We want to know the biaxial strain in the (111) plane at which AsTe (rock salt) has an in-plane stress of −0.51 GPa, to within 0.05 GPa. The runs below were done with PBEsol in GPAW 26.7.0. Keep in mind that runs exist for -1, -0.5, +0.5 and +1 % only.

At +1 %, the first run gives 0.54 GPa. We know that more stretching needs more tensile stress. With the value too high, the next run uses −0.5 % and gives −0.21 GPa. A linear estimate from the last two runs puts the target near −1.10 %. We use the closest available setting, −1 %, and get −0.52 GPa. Since this is within the tolerance, the search is complete.